# Selecting from crystals of space group Pm-3m by linear thermal expansion coefficient at 300 K

Which of 9 crystals of space group Pm-3m has a linear thermal expansion coefficient at 300 K of 5.43 ×10⁻⁶/K, within 1.00 ×10⁻⁶/K? The linear thermal expansion coefficient at 300 K is calculated with PBEsol in VASP, one candidate at a time.

The shear modulus of the candidates, taken from earlier calculations, is listed below.

```
candidate  shear modulus (GPa)
SrPb3Se4                  27.2
Y3TlC                     67.6
Mg3PbSe4                  36.4
KNa3Br4                   10.4
Y3ScS4                    48.8
Zr3NbC4                  186.7
Rb3KCl4                    8.7
Ba3SrS4                   27.5
RbK3Cl4                    9.4
```

In earlier results for crystals of space group Pm-3m, shear modulus and linear thermal expansion coefficient at 300 K mostly move in opposite directions, a higher shear modulus coming with lower values of linear thermal expansion coefficient at 300 K. The next candidate is chosen accordingly. For Rb3KCl4, the first candidate, the linear thermal expansion coefficient at 300 K is 38.50 ×10⁻⁶/K. The value is too high, so Zr3NbC4 is tried next for its higher shear modulus of 186.7 GPa. It gives 6.11 ×10⁻⁶/K. That meets the target of 5.43 ×10⁻⁶/K, and the search stops after two runs.